The aim is to find the biaxial strain in the (0001) plane at which the minimum direct gap of WS2 (P6_3/mmc) reaches 1.70 eV, to within 0.03 eV. This is determined from calculations with r2SCAN+rVV10 in the unnamed plane-wave code. Calculations are available only at -1.5, 0, +1.5 and +3 %.

The initial calculation, at 0 %, returns 1.90 eV. As the result is too high and the direction is not yet known, a further run is made at +3 %. This gives 1.53 eV.

A straight line through the last two runs reaches the target at about +1.6 %. The nearest available setting is +1.5 %, which gives 1.70 eV. This lies within the tolerance, so the search ends here.

All runs described above are listed below in the order in which they were carried out.

| strain (%) | minimum direct gap (eV) |
|---|---|
| 0 | 1.90 |
| 3 | 1.53 |
| 1.5 | 1.70 |